Screening films with (110) faces that contain carbon by minimum direct gap

This search asks which of 8 films with (110) faces that contain carbon has a minimum direct gap of 2.116 eV, within 0.070 eV. We calculate the minimum direct gap with r2SCAN in VASP, one candidate at a time. The following table lists the mean nearest-neighbour distance for each candidate, taken from earlier calculations.

| candidate | crystal structure | film | mean nearest-neighbour distance (Å) |
|---|---|---|---|
| Si2GeC(110) | I-42d | 3.5 Å | 1.9200 |
| HfSi2C3(110) | Cmc2_1 | 5.0 Å | 1.8748 |
| TaC(110) | zinc blende | 6.8 Å | 2.0273 |
| SrC2(110) | I4/mmm | 5.8 Å | 1.7642 |
| Al4CO4(110) | Cmc2_1 | 9.6 Å | 1.7577 |
| Mg2C(110) | antifluorite | 7.7 Å | 2.2661 |
| Ge3C2(110) | Imm2 | 11.4 Å | 2.0230 |
| CaC2(110) | I4/mmm | 10.8 Å | 1.6956 |

For films with (110) faces that contain carbon, earlier results link a larger mean nearest-neighbour distance to a smaller minimum direct gap in most cases, and the choice of the next candidate follows this trend.

TaC(110) comes first and gives a minimum direct gap of 0.329 eV. That is too low, so the next candidate has a smaller mean nearest-neighbour distance: Al4CO4(110), at 1.7577 Å. It gives 0.345 eV. Since the value is too low, we move to a smaller mean nearest-neighbour distance and calculate CaC2(110) (1.6956 Å), which yields 2.146 eV. This meets the target: CaC2(110) gives 2.146 eV.